The task: find the biaxial strain in the (0001) plane at which the band gap of BeTe (wurtzite) comes to 2.37 eV, within 0.02 eV. The runs use r2SCAN in the unnamed plane-wave code. The geometry was not relaxed here. That step used PBEsol beforehand. Only a limited set of settings is available. It consists of -2.25, -1.5, -0.75 and 0 %.

The search begins at −2.25 %, with a result of 2.20 eV. At the end of the range, the first run gave a value that is too low. That leaves settings on one side only. Next is −0.75 %, which gives 2.44 eV. A straight line through the last two runs reaches the target near −1.19 %. The closest available setting is −1.5 %. It gives 2.32 eV. So no available setting works. The neighbours −1.5 % and −0.75 % bracket 2.37 eV, but both results fall outside the tolerance. −1.5 % is closest, with 2.32 eV. A straight line through the two results meets the target at roughly −1.19 %.